## Screening of films with (100) faces for a target ionisation energy

Which of 11 films with (100) faces has an ionisation energy of 4.468 eV, within 0.080 eV, is examined here with PBEsol in VASP 6.6.1, the ionisation energy being calculated for one candidate at a time.

For each candidate, the band gap obtained in earlier calculations is given in the table below.

| candidate | crystal structure | film | band gap (eV) |
|---|---|---|---|
| Sr2ZrTiO6(100) | I4/m | 5.6 Å | 3.6 |
| Ge2SnPb(100) | Pmn2_1 | 4.4 Å | 0.2 |
| AlGa2P3(100) | C2 | 11.6 Å | 1.1 |
| Sc3Al2N5(100) | C2/m | 13.3 Å | 0.3 |
| Na5Br2Cl3(100) | C2/m | 9.1 Å | 4.4 |
| Cd2HgF6(100) | Immm | 3.8 Å | 2.5 |
| SiGe4(100) | C2/m | 5.7 Å, H-capped | 1.5 |
| Si3GeC2(100) | Imm2 | 6.2 Å | 0.4 |
| Al2Ga2In2Sb3As3(100) | – | 8 Å, Sb at the surface | 0.3 |
| Sc2AlN3(100) | Cmc2_1 | 10.6 Å | 0.9 |
| LaScO3(100) | Pnma | 8.7 Å | 3.6 |

Among films with (100) faces, a larger band gap has been found in earlier results to go mostly with a higher ionisation energy, and the selection was guided accordingly.

The first candidate is LaScO3(100), for which an ionisation energy of 5.697 eV is obtained. The value is too high, and Cd2HgF6(100), having a smaller band gap of 2.5 eV, is therefore examined. It gives 7.805 eV. Against the expected trend, Cd2HgF6(100) gives a value further from the target. Evidently the band gap is not the sole factor, and further candidates are examined. To lower the result, a crystal with a smaller band gap is selected: Ge2SnPb(100) (0.2 eV). Its calculation yields 4.460 eV. This crystal meets the target within the tolerance and is thus the one being looked for.